For 11 films with (010) faces that contain phosphorus, the aim was to find one with an electron affinity of 4.21 eV, within 0.05 eV. The electron affinity was obtained one candidate at a time, with HSE06@PBE in GPAW 26.7.0. Before these calculations, the structures were relaxed with PBEsol. The band gap of each candidate is known from earlier calculations and is listed below.

```
candidate           crystal structure    film  band gap (eV)
Al2GaInP4(010)                     Cm   9.8 Å            1.7
AlGa2As2P(010)                   Imm2  17.8 Å            1.5
AlGa2In2P5(010)                    Cm   4.0 Å            2.6
B4PN3(010)                         Cm   5.4 Å            3.8
AlGa2In3As3P3(010)                 Cm  12.2 Å            1.6
Al2B3P5(010)                       Cm   6.8 Å            1.5
AlIn4As2P3(010)                    Cm   6.2 Å            1.1
Al2In3SbP4(010)                    Cm   6.2 Å            1.1
AlInP2(010)                        Cm   8.0 Å            2.5
Ga2InAsP2(010)                   Imm2  18.0 Å            1.2
Al2Ga3AsP4(010)                    Cm   5.8 Å            1.1
```

Earlier results for films with (010) faces that contain phosphorus show that those with a larger band gap mostly have a smaller electron affinity, and this was used to guide the choice of candidates. A value of 4.50 eV was obtained for AlIn4As2P3(010), the first candidate. Too high a result was obtained, and the next candidate, AlGa2As2P(010), was picked for its larger band gap of 1.5 eV. Its result is 4.03 eV. A linear estimate from the last two results places the target at a band gap of about 1.3 eV. The nearest remaining candidate is Ga2InAsP2(010), at 1.2 eV, which gave 4.19 eV. The target of 4.21 eV is met within the tolerance, so this crystal is the one that was sought.